## Finding the pressure that gives NbSiC2 (P6_3mc) the wanted mean nearest-neighbour distance

The goal is a mean nearest-neighbour distance of 1.9505 Å for NbSiC2 (P6_3mc), with a tolerance of 0.0030 Å, and the setting we vary is the pressure. Each run is an rVV10 calculation in the unnamed code. The set of possible runs is limited to 0, 4, 8, 12 and 16 GPa.

The first run, at 0 GPa, gives 1.9762 Å.

The value so far is too high. We know that pressure usually brings the atoms closer together, so the next setting should lie on the side that corrects this. That points to 4 GPa, which gives 1.9618 Å.

A linear estimate from the last two points puts the target near 7.1 GPa. So we go to 8 GPa, the closest available setting, and get 1.9485 Å.

That is within the tolerance, so the search ends here, after three runs.

For reference, here is every run in the order it was made.

```
pressure (GPa)  mean nearest-neighbour distance (Å)
0                                            1.9762
4                                            1.9618
8                                            1.9485
```